At which biaxial strain in the (0001) plane does the minimum direct gap of Ge3N4 (P6_3/m) come to 1.61 eV, within 0.02 eV? We answer this with PBEsol calculations in VASP 6.6.1. Only the settings 0, +0.5, +1 and +1.5 % are available for runs.

Starting at +0.5 % gives 1.84 eV. This is too high, and one run does not show which way to go, so a second run follows at 0 %. It gives 1.95 eV. A linear estimate from the last two runs puts the target near +1.55 %. We run at +1.5 %, the closest available setting, and get 1.61 eV. This is close enough to the target, and the search ends after three runs.